At which biaxial strain in the (010) plane does the band gap of WMo3Te8 (Imm2) come to 0.630 eV, within 0.020 eV? Calculations with LDA in SIESTA give the answer. All crystal structures were first relaxed with rev-vdW-DF2, and the calculations were then done on those structures. Calculations are available only at the following settings: 0, +1, +2 and +3 %.

The first run, at 0 %, gives 0.734 eV.

The first run was made at an extreme setting, and the result was above the target. Only one side of the range is left to try. With +1 % the value is 0.688 eV.

From a linear estimate based on the last two runs, the target should lie at about +2.3 %. Running at +2 %, the closest available setting, gives 0.590 eV.

The target of 0.630 eV lies between the results for +1 % and +2 %, two neighbouring settings, and neither comes close enough. The best available is +2 % at 0.590 eV. Interpolating linearly between them puts the target at roughly +1.6 %.